**A worked search: band gap across crystals of space group Cm**

Our question: which of 9 crystals of space group Cm has a band gap of 0.4 eV, within 0.1 eV? We calculate the band gap for one candidate at a time, with PBE in SIESTA. The mean atomic mass needs no new calculation. Here are the known values for all candidates.

```
candidate,mean atomic mass (u)
CoNi2PtSi8,49.7
Al2Ga3InN6,38.5
ScBiO3,60.4
MgMnSe2,59.3
Sc2GaIn2N5,45.9
LuAl2GaO6,39.5
Y2SiGeO7,35.5
Ta5VN3,110.9
MnHgSe2,103.4
```

Here a rule from crystals of space group Cm helps. As the mean atomic mass goes up, the band gap mostly goes down in these crystals. We choose accordingly.

The first candidate is Al2Ga3InN6. Its band gap comes out at 1.7 eV.

Above the target, so the next candidate should have a higher mean atomic mass. ScBiO3, at 60.4 u, gives 2.3 eV.

The result for ScBiO3 moved away from the target. This goes against the rule of thumb. So the mean atomic mass is not all that counts. We carry on. Since the value exceeds the target, the next candidate should have a higher mean atomic mass. This is MnHgSe2, at 103.4 u, which yields 0.3 eV.

This crystal meets the target, 0.4 eV, and we stop after three runs.